Among 14 crystals that contain aluminium, one with a formation energy of -1.13 eV/atom, within 0.04 eV/atom, is sought. Calculations with PBE in GPAW are run one candidate at a time. Earlier calculations report the mean nearest-neighbour distance for all candidates. The values are collected in the following table.

| candidate | structure | mean nearest-neighbour distance (Å) |
|---|---|---|
| AlCo3 | Cu3Au type | 2.5337 |
| AlGaSbAs | Pc | 2.5358 |
| Mn2AlAgO6 | P4/mmm | 1.9937 |
| Al3InAs4 | P-43m | 2.5123 |
| YAl2N3 | Cm | 1.9596 |
| Al3GaSb2As2 | P3m1 | 2.5471 |
| Al2Ga2InSb5 | Cm | 2.7029 |
| Li6AlIn5 | P3m1 | 2.8765 |
| Al2GaSb2As | P3m1 | 2.5894 |
| Sc3AlC | Pm-3m | 2.4396 |
| Al2In4P3N3 | Cm | 2.1446 |
| AlIn2AsP2 | P3m1 | 2.4971 |
| Ta2Al3C4 | P6_3/mmc | 2.0628 |
| TiAlCoCu | P4mm | 2.5256 |

We choose candidates using a trend in earlier results for crystals that contain aluminium. In these, the formation energy is mostly higher when the mean nearest-neighbour distance is larger.

We start with Ta2Al3C4, which gives -0.30 eV/atom. Too high. A crystal with a smaller mean nearest-neighbour distance is next. YAl2N3 has 1.9596 Å and gives -1.25 eV/atom. A linear estimate from the last two results gives a mean nearest-neighbour distance of about 1.9726 Å. The closest remaining candidate is Mn2AlAgO6, at 1.9937 Å. It gives -1.13 eV/atom. The value fits the target within the tolerance. The search ends after three runs.